Using r2SCAN in VASP 6.6.1, we search for the pressure that gives Rb2Se (antifluorite) a band gap of 2.369 eV, within 0.020 eV. Only the settings 0, 1, 2 and 4 GPa were available for the calculations.

The search begins at 4 GPa, with a result of 2.511 eV. With the first run at an extreme setting and its value too high, every remaining setting lies on one side of it. Of these, we take 1 GPa next, and it gives 2.301 eV.

Going by a straight line through the last two runs, the target lies at about 2.0 GPa. So the next run is at 2 GPa, the nearest possible setting, which gives 2.383 eV. With this result inside the tolerance, we can stop the search.